Goal: the share of Se replaced by Te at which HfTiSe4 (single layer) has a mean nearest-neighbour distance of 2.702 Å, within 0.010 Å. Calculations with PBE in VASP. Choice of setting is restricted to 0, 25, 50, 75 and 100 %.

Start at 100 %, giving 2.819 Å. Value too high at the extreme setting of the first run. That leaves settings on one side only. Next: 50 %, giving 2.680 Å. The target lies between the results at 50 % and 100 %, so next is 75 %: 2.708 Å. This lies within tolerance. No further runs are needed. For exactly 2.702 Å, interpolation between runs gives about 69.6 %.